Among 12 crystals of space group R3m, we searched for one with a minimum direct gap of 2.100 eV, within 0.080 eV, calculating one candidate at a time with FLEUR MaX-R8.1 at the PW91 level. All calculations were carried out on structures that had been relaxed beforehand using PBE+D3(BJ). The table below gives the known mean atomic mass for all candidates.

| candidate | mean atomic mass (u) |
|---|---|
| Sb2Te2Se | 116 |
| Bi2Te2S | 141 |
| InTe | 121 |
| ScBiTe2S | 108 |
| AgAsNF | 54 |
| SiGeN2 | 32 |
| MoSeS | 69 |
| Bi2TeSeS | 131 |
| WSeS | 98 |
| BiSbTe2S | 124 |
| NaAsNF | 33 |
| LiAsNF | 29 |

In earlier results for crystals of space group R3m, crystals with a higher mean atomic mass mostly had a smaller minimum direct gap, which guides the selection here.

Calculated first, MoSeS has a minimum direct gap of 1.665 eV.

The value lies below the target, and the next candidate, AgAsNF, has a lower mean atomic mass of 54 u. It yields 1.456 eV.

The result for AgAsNF runs counter to the rule of thumb and lies further from the target, so the mean atomic mass does not settle the matter by itself. With the result below the target, we turned to LiAsNF, whose mean atomic mass of 29 u is lower, and found 2.452 eV.

On a linear estimate, the target should be met at a mean atomic mass near 38 u. NaAsNF, with a mean atomic mass of 33 u, is the nearest of the remaining crystals and gives 2.148 eV.

Since this lies within the tolerance, this crystal is the one that was looked for, and four runs were needed in all.